**Setting the volume per atom of ZrMoN2 (P-6m2) by adjusting the strain along [0001] under uniaxial stress**

The task is to find the strain along [0001] under uniaxial stress at which ZrMoN2 (P-6m2) has a volume per atom of 10.510 Å³, to within 0.009 Å³. The volume per atom is calculated with LDA in CP2K. Keep in mind that the crystal can be computed at -1.2, 0, +1.2 and +2.4 % only.

A first run is made at +2.4 %, and it gives 10.621 Å³. The value so far is too high. Since stretching a crystal usually gives it more volume, the next setting to try is +1.2 %, which gives 10.577 Å³.

We are moving the right way but have not arrived yet, so we continue to 0 %. The result is 10.534 Å³. From a straight line through the two latest points, the target should be near −0.7 %. At −1.2 %, the nearest possible setting, we get 10.490 Å³. Between the neighbouring settings −1.2 % and 0 % the result passes the target of 10.510 Å³, but neither of them lands within the tolerance. Of the two, −1.2 % comes closest, giving 10.490 Å³. Drawing a straight line between the two results, the target would be reached at about −0.7 %.